The question was at which pressure the density of PdPtTe2 (P-3m1) reaches 10.822 g/cm³, within 0.020 g/cm³. It was answered by calculations with PBEsol in ABINIT 10.8.3. The settings at which runs are possible are limited to 0, 1, 2, 3 and 4 GPa.

First, a run at 4 GPa was made, giving 11.103 g/cm³. It is known that pressure raises the density. With the current value too high, the search was therefore moved to 3 GPa, where 11.027 g/cm³ was found. By a linear estimate through the last two runs, about 0.3 GPa would be needed. At 0 GPa, the nearest setting available, 10.772 g/cm³ was obtained. From a straight line through the last two runs, the target is expected at about 0.6 GPa. The closest available setting is 1 GPa, and it gave 10.864 g/cm³. Neither 0 GPa nor 1 GPa gives a result within the tolerance, although the target of 10.822 g/cm³ lies between their results and no available setting lies between them. The closest value, 10.864 g/cm³, was obtained with 1 GPa. The target would be reached at about 0.5 GPa on a straight line between the two.